The aim is to find, among 9 crystals of four elements, one with a mean nearest-neighbour distance of 1.8935 Å to within 0.0300 Å. Candidates are calculated one after another using PBE in VASP 6.6.1.

Known values of the mean atomic mass for all candidates appear in the table below.

| candidate | structure | mean atomic mass (u) |
|---|---|---|
| Y2Zn4CoPb4 | Pmm2 | 120.6 |
| Hf3TaW2N6 | P-6 | 97.3 |
| Ti2VAlO8 | I-4 | 25.1 |
| CdHSCl | P6_3mc | 45.2 |
| Mg3Zn4CdSe8 | P3m1 | 67.4 |
| Al8Bi2SbAs5 | I-42m | 70.6 |
| Sc3GaIn2N6 | P31m | 43.2 |
| Hf2CoIr3Si4 | C222 | 110.5 |
| ZrHfGe2O8 | I-4m2 | 45.2 |

Guided by earlier results for crystals of four elements, in which a higher mean atomic mass mostly came with a larger mean nearest-neighbour distance, the search picks its candidates accordingly.

First in line is Mg3Zn4CdSe8. Its calculated mean nearest-neighbour distance is 2.5180 Å. The value is above the target. Moving to a lower mean atomic mass, the search turns to Sc3GaIn2N6 (43.2 u), which gives 2.0682 Å. The last two results, on a straight line, point to a mean atomic mass near 33.8 u. Among the candidates not yet calculated, Ti2VAlO8 (25.1 u) lies nearest and gives 1.8177 Å. The search ended without a match. Based on the results gathered and the rule that guided the search, the wanted crystal was expected to have a mean atomic mass between 25.1 u and 43.2 u, yet none of the untried candidates fell within that range. The closest result was that of Ti2VAlO8, at 1.8177 Å.